Target: an electron affinity of 4.217 eV ± 0.004 eV for Ge2TeS (Cm). Runs with LDA in CP2K vary the thickness of a film with (010) faces until the target is met. Runs are possible only at 6, 8, 10 and 11.9 Å.

The first try uses 8 Å and yields 4.236 eV.

The value lies above the target, and a single point gives no direction. We therefore try 10 Å and get 4.226 eV.

The last step helped but did not go far enough. We push on to 11.9 Å, which gives 4.216 eV.

This meets the target of 4.217 eV within the tolerance, and the search stops.

All runs described above appear here in the order of their execution.

```
thickness (Å)	electron affinity (eV)
8	4.236
10	4.226
11.9	4.216
```